### Searching crystals of space group Imm2 for a chosen Young's modulus

The question is which of 10 crystals of space group Imm2 reaches a Young's modulus of 307.69 GPa, to within 10.00 GPa. Each candidate is calculated separately with PET-OMAD-S, using UPET 0.3.1.

The table below lists the mean nearest-neighbour distance for each candidate. These values come from earlier calculations.

| candidate | mean nearest-neighbour distance (Å) |
|---|---|
| AlIn2As3 | 2.52 |
| Al2In3As5 | 2.52 |
| Ti2WCN2 | 2.09 |
| Cd5TeSe4 | 2.65 |
| Si9Ge | 2.35 |
| AlGaInAs3 | 2.49 |
| Mg3SeS2 | 2.46 |
| Al2InSb3 | 2.69 |
| B3P2N | 1.71 |
| Ga2InAs2P | 2.42 |

Earlier results for crystals of space group Imm2 show that those with a larger mean nearest-neighbour distance mostly have a lower Young's modulus. This rule guides the choice of the next candidate.

We start with AlIn2As3, which gives 70.15 GPa.

Too low. Following the rule of thumb, we pick Ti2WCN2, with a smaller mean nearest-neighbour distance of 2.09 Å. The result is 407.76 GPa.

The value exceeds the target, so a crystal with a larger mean nearest-neighbour distance comes next. For Si9Ge, with 2.35 Å, the result is 124.17 GPa.

The search ends here without a match. From the results so far and the rule that guided the search, the wanted crystal should have a mean nearest-neighbour distance between 2.09 Å and 2.35 Å. None of the untried candidates falls in that range. The closest result was that of Ti2WCN2, at 407.76 GPa.